## The volume per atom of In3Ni2 (P-3m1) as a function of strain along [11-20] under uniaxial stress

The aim was to find the strain along [11-20] under uniaxial stress at which In3Ni2 (P-3m1) has a volume per atom of 17.22 Å³, to within 0.01 Å³, using PBEsol calculations in the unnamed plane-wave code. The available runs are restricted to -1.6, -0.8, 0, +0.8 and +1.6 %, and intermediate settings were not computed.

A first calculation at 0 % yields 17.32 Å³.

It is known that stretching a crystal usually gives it more volume. As the value so far is too high, the search turned to −0.8 %, where the result was 17.27 Å³.

By a linear estimate from the last two results the target lies near −1.60 %, so the next run was at −1.6 %, the closest available, giving 17.22 Å³.

This lies within the tolerance around the target of 17.22 Å³, so the search ends after three runs.